At what pressure does the lattice parameter c of TiCoCu2 (P4mm) reach 5.1940 Å, to within 0.0030 Å? This question is addressed here by calculations with PBEsol in VASP. The set of settings at which calculations were possible is limited to 0, 1.5, 3, 4.5 and 6 GPa.

Calculated at 1.5 GPa, the value is 5.2328 Å. The search has so far produced a value that is too high. As pressure usually shortens the lattice parameters, the next run is made at 4.5 GPa, which returns 5.2060 Å.

On a linear estimate from the last two points, the target should be reached at roughly 5.8 GPa. At 6 GPa, the nearest setting available, the calculation gives 5.1935 Å. The result is therefore within the tolerance, and the search concludes.